## Searching point defects in crystals that contain arsenic for a given change in volume per atom

Find, among 8 point defects in crystals that contain arsenic, one with a change in volume per atom of 0.520 % within 0.090 %. Each candidate is calculated in turn with PET-MAD-S 1.6 in UPET 0.3.1. Start from distance to the site's neighbours, known for each candidate from earlier calculations.

| candidate | crystal structure | defect | mean distance to neighbours (Å) |
|---|---|---|---|
| Ga3In2As5 | R3m | Cd-doped, cell of 30 atoms | 2.5752 |
| SrAg4SbAs | R3m | Ge-doped, cell of 28 atoms | 2.7038 |
| Al3In3Sb5As | Pmm2 | Ga-doped, cell of 24 atoms | 2.5941 |
| Al3As2P | I-4m2 | S-doped, cell of 30 atoms | 2.4588 |
| Ga6InSb5As2 | R3m | 16.7% Cd | 2.7724 |
| AlIn2AsP2 | P3m1 | C-doped, cell of 24 atoms | 2.1638 |
| AlGaSbAs | R3m | Te-doped, cell of 28 atoms | 2.7112 |
| YCuAs2 | P4/nmm | Ga-doped, cell of 32 atoms | 2.4312 |

Use the trend found earlier for point defects in crystals that contain arsenic: a larger distance to the site's neighbours mostly means a larger change in volume per atom.

Candidate 1 is Ga6InSb5As2 with 16.7% Cd, which gives 1.859 %. Since the value is too high, Ga-doped Al3In3Sb5As follows, its distance to the site's neighbours being smaller at 2.5941 Å. It yields -1.656 %. A linear estimate places the target at about 2.7045 Å in distance to the site's neighbours. Of the remaining crystals, Ge-doped SrAg4SbAs (2.7038 Å) is nearest. Result: -0.157 %. Linear estimate from the last two results: a distance to the site's neighbours of about 2.7533 Å. The closest remaining candidate is Te-doped AlGaSbAs, at 2.7112 Å. It gives 0.474 %. The search ends here: this crystal is the one sought, after four runs.